# Adjustment of pressure to reach the required lattice parameter a of VC (rock salt)

The objective was a lattice parameter a of 4.1321 Å (tolerance 0.0060 Å) for VC (rock salt), adjusted through the pressure. Runs were done in tblite with GFN1-xTB. The calculations could be set up at 0, 5, 10, 15 and 20 GPa and at no other settings.

The search started at 15 GPa, which gave 4.0415 Å. It was known that pressure usually shortens the lattice parameters. As the current value was too low, the search moved to 10 GPa, which gave 4.0678 Å. A straight-line estimate through the last two results gave roughly −2.2 GPa. Rounded to the nearest available setting, 0 GPa, this yielded 4.1280 Å. The result met the target of 4.1321 Å within the tolerance, so no further runs were made.